# Adjusting the biaxial strain in the (001) plane to set the maximum zone-centre phonon frequency without LO shift of HfO2 (P4_2/nmc)

We seek the biaxial strain in the (001) plane at which HfO2 (P4_2/nmc) has a maximum zone-centre phonon frequency without LO shift of 650.7 cm⁻¹, to within 1.0 cm⁻¹, and determine it with PBEsol calculations in VASP 6.6.1. Only a discrete set of settings can be examined here, namely 0, +1, +2 and +3 %.

At 0 %, the starting point, the result is 674.1 cm⁻¹. The first run used a setting at one end of the available range, and its value came out too high. Only the settings on one side of it therefore remain, and the next is +1 %, which gives 656.9 cm⁻¹. Continuing in the same direction to +3 %, since the last step fell short, we find 644.7 cm⁻¹. A linear estimate from the last two runs places the target near +2.0 %. We take the nearest available setting, +2 %, and obtain 651.3 cm⁻¹. That is within the tolerance, and the search stops here.